**Search among crystals that contain silver for a specified value of the minimum direct gap**

The task is to identify which of 12 crystals that contain silver has a minimum direct gap of 1.78 eV within 0.08 eV. Candidates are calculated one after another with HSE06, using the unnamed code.

Values of volume per atom from earlier calculations are given below for all candidates.

| candidate | structure | volume per atom (Å³) |
|---|---|---|
| ScAgSeS | R3m | 20.806 |
| AlCd2AgSe4 | I-42m | 26.869 |
| CdAgAuSiS4 | I-4 | 22.231 |
| Ag2SeO4 | Fddd | 15.340 |
| Ag2SnSeS2 | Cmc2_1 | 25.923 |
| LiAgB2Se4 | I-4 | 18.385 |
| In3AgAs2Se2 | P-4m2 | 28.408 |
| ZnGaAgSe3 | Cm | 24.492 |
| In2CuAgTe2Se2 | C2 | 29.346 |
| Al2CuAgTe4 | I-42m | 29.123 |
| In2AgAuS4 | I-4 | 24.502 |
| Ag2SO3 | P2_1/c | 15.344 |

For crystals that contain silver, a larger volume per atom has been found in earlier results to go mostly with a smaller minimum direct gap, and the selection was guided accordingly.

The calculation for Ag2SeO4, chosen as the first candidate, gives 2.55 eV. A crystal with a larger volume per atom is required because the result lies above the target. ScAgSeS, with a volume per atom of 20.806 Å³, is calculated next and gives 2.73 eV. For ScAgSeS, the deviation from the target increased rather than decreased, indicating that the volume per atom does not fully account for the result. The search proceeds nonetheless. Since the value is too high, the search moves to a larger volume per atom. For In2AgAuS4, with 24.502 Å³, 0.91 eV is obtained. Based on a straight line through the last two values, the target lies at a volume per atom of approximately 22.735 Å³. The closest candidate not yet calculated is CdAgAuSiS4, at 22.231 Å³, and its result is 1.73 eV. As this value lies within the tolerance of the target, the search among the crystals was concluded with this candidate.